Finding the strain along [001] under uniaxial stress that gives ZrN (rock salt) a chosen volume per atom

I looked for the strain along [001] under uniaxial stress at which the volume per atom of ZrN (rock salt) reaches 12.204 Å³, within 0.009 Å³, by calculating it with rev-vdW-DF2 in CP2K. Only 0, +0.75, +1.5 and +2.25 % can be used as settings.

At 0 %, the first calculation yields 12.138 Å³. At this point the result was too low. It is known that stretching a crystal usually gives it more volume, so the next run used +0.75 % and gave 12.199 Å³. This is within the tolerance of the target, so I stopped the search here.